## Finding the pressure that gives InI (Cmcm) the wanted volume per atom

For InI (Cmcm), I look for the pressure that brings the volume per atom to 33.78 Å³, with a tolerance of 0.30 Å³. Each run is a PET-OMAD-S calculation in UPET 0.3.1. I can only run the calculation at the following settings: 0, 1, 2, 3 and 4 GPa.

My first run is at 0 GPa. The result is 34.50 Å³. My result is too high at this point. Since pressure lowers the volume per atom, the next setting should be 1 GPa. It gives 32.94 Å³. The search ends without a match. 0 GPa and 1 GPa are neighbouring settings whose results bracket 33.78 Å³, yet both miss the tolerance. I report 0 GPa as the closest, at 34.50 Å³, and a linear interpolation puts the target near 0.5 GPa.